The strain along [0001] under uniaxial stress is varied until the calculated electronic permittivity of GeSiC2 (P-6m2) comes within 0.02 of 9.18. All runs use PBE+D3(BJ) in VASP. No settings other than -1, -0.5, 0, +0.5 and +1 % are accessible to calculation.

The initial run is made at -1 % and gives 9.36. At the limit of the range the value obtained was higher than required. The search therefore moves inward to 0 %, for which the calculation gives 9.17. This satisfies the tolerance. In total the search comprised two runs. An interpolation between the runs gives about -0.053 % for exactly 9.18.